The task is to find the strain along [010] under uniaxial stress at which Ge3SnO8 (Cmmm) has a volume per atom of 10.347 Å³, within 0.020 Å³. The runs use PET-OMat-S in UPET. The set of possible settings is fixed. It consists of -2.4, -1.2, 0, +1.2 and +2.4 %.

Start at 0 %. Result: 10.460 Å³.
Because stretching a crystal usually gives it more volume and the current value is too high, the next setting to try is −1.2 %. This yields 10.355 Å³.
The tolerance is met. The search stops here.